We look for the biaxial strain in the (001) plane that gives LiHO (P4/nmm) a volume per atom of 8.42 Å³, within 0.02 Å³. Each run is an r2SCAN+D4 calculation in VASP 6.6.1. Runs were possible at a fixed set of settings only. These were -2, -1, 0, +1 and +2 %.

At 0 %, the calculation gives 8.52 Å³. The search tries −2 % next and gets 8.34 Å³. The reason for this choice is simple. The value was too high, and stretching a crystal usually gives it more volume. A linear estimate from the last two results points to about −1.1 %. We run the closest setting, −1 %, and get 8.43 Å³. This is close enough to the target of 8.42 Å³. The search stops after three runs.